A target band gap among films that contain cadmium

The aim is a band gap of 1.4 eV, within 0.1 eV, among 10 films that contain cadmium. Each candidate gets its own PBEsol calculation in GPAW. From earlier runs, the mean nearest-neighbour distance of each candidate is as follows.

```
candidate          crystal structure                     film  mean nearest-neighbour distance (Å)
CdSe(110)                  rock salt                    4.0 Å                                2.585
Ta5Ga9Cd6(100)                     –  10 Å, Cd at the surface                                2.730
CdS(10-10)                 NiAs type                    9.9 Å                                2.662
Cd2SnO4(010)                    Pbam                   10.0 Å                                2.095
CaCdF4(11-20)                   R-3m                    7.6 Å                                2.260
Cd2SnTeSe2(11-20)               P3m1                    4.2 Å                                2.631
CdZnS2(11-20)                   P3m1                    5.9 Å                                2.323
Cd3Te2Se(010)                   Imm2                   20.2 Å                                2.680
MgCdAg(001)                        –  10 Å, Cd at the surface                                2.831
ZnCd3Se3S(010)                    Cm                    4.2 Å                                2.411
```

Within films that contain cadmium, earlier results mostly pair a larger mean nearest-neighbour distance with a smaller band gap. The selection follows this.

For MgCdAg(001), the first candidate, the calculated band gap is 0.0 eV. The result lies below the target, so the search moves to a smaller mean nearest-neighbour distance. CdSe(110), at 2.585 Å, gives 0.8 eV. The linear estimate from the last two results is a mean nearest-neighbour distance of about 2.401 Å. Of the crystals left, ZnCd3Se3S(010), at 2.411 Å, is nearest, and it gives 2.3 eV. All three runs are done, and the search stops without a crystal that meets the target of 1.4 eV. By the rule we followed and the values in hand, the mean nearest-neighbour distance should lie between 2.411 Å and 2.585 Å. Among the candidates not yet tried, none lies there. Best so far: CdSe(110), with 0.8 eV.